The question is which of 8 crystals of space group P4mm that contain ruthenium has a formation energy of -0.562 eV/atom, within 0.010 eV/atom. We calculate the formation energy one candidate at a time with PBE in GPAW. From earlier calculations, the candidates have the following values of mean nearest-neighbour distance:

| candidate | mean nearest-neighbour distance (Å) |
|---|---|
| TaInCoRu | 2.6772 |
| IrRuSiGe | 2.5636 |
| TaAlCoRu | 2.6185 |
| Al3NiRhRu | 2.5560 |
| NiPtRu3Si5 | 2.5291 |
| Al2CoRu | 2.5347 |
| Al7Cu3Ir2Ru2 | 2.5751 |
| AlCoRuSn | 2.6265 |

For crystals of space group P4mm that contain ruthenium, earlier results point to a trend: the mean nearest-neighbour distance and the formation energy mostly rise together. So a larger mean nearest-neighbour distance suggests a higher formation energy, and we pick accordingly.

1. We start with Al3NiRhRu. Its formation energy is -0.804 eV/atom.
2. Since the value is too low, we try TaAlCoRu, which has a larger mean nearest-neighbour distance of 2.6185 Å. Result: -0.484 eV/atom.
3. Since the value is too high, we try Al7Cu3Ir2Ru2, which has a smaller mean nearest-neighbour distance of 2.5751 Å. Result: -0.556 eV/atom.

This one is within tolerance: Al7Cu3Ir2Ru2 comes out at -0.556 eV/atom against a target of -0.562 eV/atom, found in three runs.